## A target mean nearest-neighbour distance among crystals of space group P6_222

The target is a mean nearest-neighbour distance of 2.625 Å, with a tolerance of 0.030 Å. There are 10 crystals of space group P6_222 to choose from. Each mean nearest-neighbour distance comes from a PBEsol calculation in VASP 6.6.1. Below is the mean atomic mass of each candidate, known before the search.

```
candidate,mean atomic mass (u)
SiS2,30.74
GeS2,45.58
WPb2,199.41
WC2,69.29
MoSn2,111.12
MoGe2,80.40
Mg2Co,35.85
Al2Sn,57.56
CO2,14.67
CdTe,120.00
```

Among crystals of space group P6_222, a higher mean atomic mass usually goes with a larger mean nearest-neighbour distance. The search uses this to pick the next candidate.

Candidate one is WPb2. Its calculated mean nearest-neighbour distance is 2.958 Å. The result is above the target. The next candidate should have a lower mean atomic mass. That is CdTe, at 120.00 u, which gives 2.837 Å. This lies above the target. Next is MoSn2, whose mean atomic mass is lower, at 111.12 u. Its result is 2.882 Å. MoSn2 did not follow the tendency. Its result is further from the target. The mean atomic mass is not the whole story, and the search goes on. To lower the result, the next crystal has a lower mean atomic mass: MoGe2, 80.40 u, giving 2.639 Å. This matches the target of 2.625 Å within the tolerance. The search ends with this crystal.